Using VASP 6.6.1 with PW91, we search for the pressure giving MgSe (rock salt) a mean nearest-neighbour distance of 2.71 Å, within 0.01 Å. We can run at 0, 1.5, 3, 4.5 and 6 GPa only.

The first run, at 0 GPa, gives 2.75 Å.

The value so far is too high. Since pressure usually brings the atoms closer together, the next run uses 1.5 GPa, which gives 2.73 Å.

Linearly, the last two runs point to about 3.0 GPa. Running at 3 GPa, the nearest available, yields 2.71 Å.

Since this falls within the tolerance, no further run is needed.